Using PBE in VASP 6.6.1, we look for the strain along [001] under uniaxial stress at which TiRu2Mo (P4/mmm) has a density of 9.698 g/cm³, give or take 0.004 g/cm³. The workflow supports runs at 0, +1, +2 and +3 % and at no other settings.

At +3 %, the first run gives 9.675 g/cm³. The value so far is too low. Since stretching a crystal usually lowers its density, the next setting to try is +2 %, which gave 9.700 g/cm³. That is inside the tolerance for a target of 9.698 g/cm³, so we stop after two runs. To hit 9.698 g/cm³ exactly, interpolation between the runs points to about +2.08 %.